At what pressure does NaCl (rock salt) have a Poisson's ratio of 0.283, within 0.003? Calculations with PBEsol in VASP 6.6.1 answer this. Runs exist for 0, 2, 4 and 6 GPa only.

The first run, at 0 GPa, gives 0.254. Too low a value at the very first setting, which lies at one end of the range, leaves settings on one side only. Of these, 4 GPa is tried next and gives 0.300. A straight line through the last two runs reaches the target at about 2.5 GPa. The nearest available setting is 2 GPa, which gives 0.281. With that, the result lies within the tolerance, and the search stops after three runs.